For Ge (diamond), the aim is a band gap of 1.35 eV, within 0.09 eV. The question is what thickness of a hydrogen-capped film with (001) faces gets there, and HSE06 calculations in VASP answer it. The structures themselves come from an earlier relaxation with PBE. Not every setting is open to calculation. Runs can be carried out at 4.3, 8.6, 13 and 17.3 Å only.

To begin with, a calculation at 4.3 Å yields 2.94 eV.
With the first run at a limit of the range and its value too high, the remaining candidates all lie on one side. Trying 8.6 Å next gives 1.83 eV.
That was a move in the right direction, only too short. A run further on, at 13 Å, yields 1.41 eV.
Close enough: the search is complete.